Which of 13 crystals of space group P4/nmm attains a maximum zone-centre phonon frequency without LO shift of 252 cm⁻¹, within a tolerance of 10 cm⁻¹? Candidates are calculated in turn, at the PET-MAD-S 1.6+D3(BJ) level in UPET. The table below lists the volume per atom of each candidate, taken from calculations carried out previously.

```
candidate  volume per atom (Å³)
LaBiS2O                    22.4
CaGeF4                     13.1
CaPbF4                     15.3
CuI                        25.9
SrPbH4                     14.5
SrPbCl4                    27.2
NaAuSe                     23.0
CuBr                       21.4
SrPbF4                     16.0
ZnSe                       22.1
BaLiTeF                    24.2
CuCl                       18.6
BaPbF4                     17.3
```

Which candidate to try is decided with reference to crystals of space group P4/nmm, for which earlier work shows that a larger volume per atom is mostly accompanied by a lower maximum zone-centre phonon frequency without LO shift.

First in line is SrPbF4, with a calculated maximum zone-centre phonon frequency without LO shift of 450 cm⁻¹. This is too high, so a crystal with a larger volume per atom is taken next: CuCl, whose volume per atom is 18.6 Å³. It gives 258 cm⁻¹. The target of 252 cm⁻¹ is matched to within the tolerance, and the search among the crystals stops here.